The question addressed is which biaxial strain in the (001) plane brings the volume per atom of ReMoO6 (P4/mmm) to 14.3 Å³, within 0.1 Å³. Answers are obtained from PBE calculations carried out in CP2K. Calculations are available only at the following settings: 0, +0.8, +1.6 and +2.4 %.

The first run, at 0 %, gives 13.7 Å³. The result up to this point is too low. Given that stretching a crystal usually gives it more volume, the setting +0.8 % is examined next. It gives 13.9 Å³. The last two results, joined by a straight line, point to about +2.40 %. Calculation at the nearest available setting, +2.4 %, returns 14.3 Å³. This is within the tolerance around the target, and no further runs are needed. The search required three runs in total.

The table that follows lists each of the runs described above, ordered as they were performed.

<table>
<tr><th>strain (%)</th><th>volume per atom (Å³)</th></tr>
<tr><td>0</td><td>13.7</td></tr>
<tr><td>0.8</td><td>13.9</td></tr>
<tr><td>2.4</td><td>14.3</td></tr>
</table>